**A crystal with a target minimum direct gap among sheets that contain zirconium**

I looked for a crystal among 11 sheets that contain zirconium with a minimum direct gap of 0.244 eV within 0.020 eV, calculating one candidate at a time with PBE in VASP.

Earlier calculations already give the mean nearest-neighbour distance of every candidate. They are listed below.

```
candidate   mean nearest-neighbour distance (Å)
Zr2SeS3                                  2.5951
Zr2Se3S                                  2.6496
ZrHfTe2Se2                               2.7637
ZrW2Se3S3                                2.4975
ZrHfTiS6                                 2.4798
ZrHf2Se3S3                               2.5947
Zr2Se3S3                                 2.4523
ZrPtS4                                   2.4583
ZrSn2Se5S                                2.6838
ZrTiSnS6                                 2.4870
Zr3Se2S4                                 2.6006
```

Earlier results for sheets that contain zirconium show that those with a larger mean nearest-neighbour distance mostly have a smaller minimum direct gap. I used this to choose the candidates.

First candidate: ZrPtS4, giving 1.075 eV. Since the value is too high, the next choice is ZrHfTe2Se2, whose mean nearest-neighbour distance is larger at 2.7637 Å. The result is 0.246 eV. This is the crystal I was looking for, so the search ends here.